Calculations with PET-OMat-S in UPET are used to find the pressure at which the lattice parameter c of GeSn6C5 (P3m1) is 18.734 Å, within 0.020 Å. Only the settings 0, 2, 4 and 8 GPa are accessible to the calculations.

The search begins at 0 GPa, where the value is 19.016 Å.

The current value is too high. It is known that pressure usually shortens the lattice parameters. The search therefore moves to 4 GPa, which yields 18.738 Å. The target, 18.734 Å, is thus reached within the tolerance after two runs.